The task is to tune the strain along [001] under uniaxial stress for BaLiF3 (cubic perovskite) until its band gap is 7.41 eV, give or take 0.01 eV. Each run is an r2SCAN calculation in Quantum ESPRESSO 7.5. Before these calculations, the structures had been relaxed with PBEsol. Only 0, +1, +2 and +3 % can be used as settings.

The first run is at 0 %. It gives 7.49 eV. The first run used the setting at one end of the range, and its value came out too high. Only settings on one side remain, so +2 % is next. It gives 7.34 eV. A straight line through the last two runs reaches the target at about +1.1 %. The nearest available setting is +1 %. It gives 7.41 eV. The tolerance is met, and no further run is needed.